## Setting the pressure for a target density in Bi (R-3m)

For Bi (R-3m), the goal is a density of 10.73 g/cm³, with a tolerance of 0.08 g/cm³. The setting to vary is the pressure, and each run is a PBEsol calculation in GPAW 26.7.0. The available runs cover 0, 1, 2 and 4 GPa and nothing in between.

A first run at 0 GPa returns 10.10 g/cm³.

So far the result is too low, and pressure raises the density. That points the search toward 2 GPa, where the value becomes 10.57 g/cm³.

The last step was in the right direction but too small. Pushing on to 4 GPa gives 10.95 g/cm³.

Between 2 GPa and 4 GPa, neighbours among the available settings, the results bracket the target of 10.73 g/cm³ without either landing inside the tolerance. 2 GPa comes closest, at 10.57 g/cm³. Linear interpolation places the target at about 2.8 GPa.